Finding a crystal with a given minimum direct gap among crystals of space group Pmm2

Take 11 crystals of space group Pmm2. We look for a minimum direct gap of 1.37 eV, with a tolerance of 0.20 eV. We calculate one crystal after another with PBE0 in VASP. The structures were relaxed beforehand. That was done with PBEsol. We do know the mean atomic mass of every candidate. The table lists it:

\begin{tabular}{lr}
\hline
candidate & mean atomic mass (u) \\
\hline
TiSnPb2O6 & 67.7 \\
Zn4Te3S & 84.5 \\
BaCaHf2O6 & 63.0 \\
Ba2TaBiO6 & 76.1 \\
Ti2AlTlS6 & 51.9 \\
KScTi2O6 & 27.6 \\
Ba2HfTiO6 & 59.7 \\
TaGaCd2As4 & 96.9 \\
AlGaInAs3 & 72.7 \\
ScTi2TlS6 & 53.7 \\
GaInSbAs & 95.3 \\
\hline
\end{tabular}

For crystals of space group Pmm2, a higher mean atomic mass mostly goes with a smaller minimum direct gap. That is what earlier results show. So it guides which candidate we pick. Take Ba2HfTiO6 first. It gives 4.95 eV. Above target. We go to TaGaCd2As4, with its higher mean atomic mass of 96.9 u, and get 1.45 eV. This meets 1.37 eV within the tolerance. So the search has found its crystal.